This search targets an effective hole mass of 1.5 mₑ (within 0.1 mₑ) among 9 crystals of space group I4/mmm that contain oxygen. I calculate candidates one by one with r2SCAN in GPAW 26.7.0. The band gap of each candidate is known from earlier calculations and is listed in the table below.

```
candidate   band gap (eV)
Sc2TeO2             0.358
Lu2MgO4             3.922
Y2TeO2              1.434
Ca4As2O             1.596
Ca4Bi2O             1.215
SrO2                3.527
Ca4Sb2O             1.302
Sr2ZrO4             3.822
SrLi2Ta2O7          2.698
```

Since earlier results for crystals of space group I4/mmm that contain oxygen mostly pair a larger band gap with a larger effective hole mass, I use the band gap to pick which candidate to try.

I start with Sc2TeO2, whose effective hole mass comes out as 0.4 mₑ.

The value lies below the target, so I select SrLi2Ta2O7, with a larger band gap of 2.698 eV. I find 1.6 mₑ.

This crystal is the one sought, as its value is close enough to 1.5 mₑ to meet the tolerance.